## Finding the biaxial strain in the (0001) plane that gives a target density for ScNbPS2 (R3m)

Calculations with PBE+D3(BJ) in VASP 6.6.1 were used to find the biaxial strain in the (0001) plane at which the density of ScNbPS2 (R3m) is 4.253 g/cm³, within 0.004 g/cm³. Only -1.5, -1, -0.5 and 0 % can be run, and nothing in between.

The initial calculation at 0 % gives 4.165 g/cm³.
Current result: too low. Stretching a crystal usually lowers its density, so the correction points one way, and −0.5 % is the next run. It gives 4.194 g/cm³.
Fitting a line through the last two results puts the target near −1.52 %. I ran the nearest setting, −1.5 %: 4.254 g/cm³.
The target was 4.253 g/cm³, and this result is within the tolerance, which ends the search.